At which pressure does the mean nearest-neighbour distance of Nb3Ru4Mo (Pmmm) reach 2.6802 Å, within 0.0020 Å? PBEsol calculations in VASP are used to find out. Runs are available only at 0, 5, 10 and 20 GPa.

At 0 GPa, the starting point, the result is 2.6926 Å. Because pressure usually brings the atoms closer together, a value that is too high calls for a move toward 5 GPa. That run gives 2.6811 Å. This is within the tolerance, and the search ends.